With r2SCAN in VASP, 13 crystals that contain oxygen are calculated one at a time until a density within 0.1 g/cm³ of 5.9 g/cm³ is found.

Known mean atomic mass of the candidates:

| candidate | structure | mean atomic mass (u) |
|---|---|---|
| HfGeO3 | Amm2 | 60 |
| Sc2O3 | C2/m | 28 |
| MgZn2O3 | I4/mmm | 34 |
| Cu3Sn4O12 | Im-3 | 45 |
| Ba2NbRuO6 | Fm-3m | 56 |
| CsLuC2O6 | C2/c | 43 |
| TaAgO3 | R-3c | 67 |
| ZrHfO4 | Pmmn | 56 |
| TiWO4 | Pmn2_1 | 49 |
| Ba2Sr2ZrHf3O12 | P-1 | 63 |
| BaGe2O5 | P-1 | 45 |
| RbScTa2O6 | I-42m | 59 |
| LaSn2BiO6 | R-3 | 68 |

Among crystals that contain oxygen, earlier calculations indicate that a higher mean atomic mass usually goes with a higher density, and the search is guided accordingly.

Candidate 1: ZrHfO4. Result: 8.3 g/cm³.

The result exceeds the target. The next candidate therefore has a lower mean atomic mass: MgZn2O3 (34 u), which gives 5.8 g/cm³.

This is the crystal that was sought, and the search ends.